A volume per atom of 16.566 Å³, to within 0.300 Å³, is sought among 13 crystals of space group R-3. One candidate at a time is calculated with PET-OMat-S in UPET 0.3.1.

The candidates are listed below together with their known mean atomic mass.

| candidate | mean atomic mass (u) |
|---|---|
| CdCoC2O6 | 29.1 |
| TiVO3 | 29.4 |
| LiNiPO4 | 22.9 |
| CaSnB2O6 | 27.6 |
| LaSn2BiO6 | 68.1 |
| NbAl10Co | 35.1 |
| Ni5AuSn6 | 100.2 |
| ScGaB2O6 | 23.2 |
| Al10CoW | 42.7 |
| FeAgC2O6 | 28.4 |
| MnWF6 | 44.1 |
| Na2PdO6 | 27.6 |
| NiCu5Sn6 | 90.7 |

The choice is guided by earlier results for crystals of space group R-3, in which the volume per atom is mostly larger where the mean atomic mass is higher. The search is begun with Na2PdO6, for which 11.896 Å³ is obtained. The value falls short of the target. Next, LaSn2BiO6 is chosen for its higher mean atomic mass (68.1 u), and 17.619 Å³ is obtained. Too high a value calls for a lower mean atomic mass, and MnWF6, with 44.1 u, is calculated next, yielding 16.663 Å³. The crystal sought is MnWF6, with a value of 16.663 Å³.